## On the pressure at which Ti4O5 (I4/m) attains a prescribed density

To find the pressure that brings the density of Ti4O5 (I4/m) to 5.137 g/cm³ within 0.020 g/cm³, a series of GFN1-xTB calculations was run in tblite 0.8.0. Calculations are, however, available only at 0, 3, 6 and 12 GPa, so the answer must be drawn from these settings alone.

The first run, at 0 GPa, gives 5.032 g/cm³.

Because pressure raises the density, a value that is too low indicates which side of the range to explore. The next run, at 3 GPa, yields 5.133 g/cm³.

This agrees with the target of 5.137 g/cm³ to within the tolerance, and the search ends after two runs.